Selecting from crystals of space group P6_3mc by Young's modulus

The aim is to find, among 9 crystals of space group P6_3mc, one with a Young's modulus of 34.8 GPa (tolerance 2.0 GPa). Candidates are calculated one by one using r2SCAN+D3(BJ) in VASP.

For each candidate, the volume per atom is already known from earlier calculations and is given here.

| candidate | volume per atom (Å³) |
|---|---|
| NiO2 | 9.7 |
| Al2TeSe | 28.0 |
| WTeS | 21.2 |
| NiSe2 | 18.4 |
| TiSe2 | 22.2 |
| MoTeS | 21.1 |
| ReTeS | 20.6 |
| In2TeSe | 32.8 |
| Ga2TeSe | 27.4 |

The choice was guided by earlier results for crystals of space group P6_3mc: where the volume per atom is larger, the Young's modulus is mostly lower.

Ga2TeSe is calculated first and gives 47.4 GPa.

To bring the value down, a candidate with a larger volume per atom is needed. Al2TeSe, whose volume per atom is 28.0 Å³, gives 41.5 GPa.

With the result too high, the next choice is In2TeSe, which has a larger volume per atom (32.8 Å³). The calculation gives 33.8 GPa.

The result for In2TeSe, 33.8 GPa, satisfies the target, and the search ends after three runs.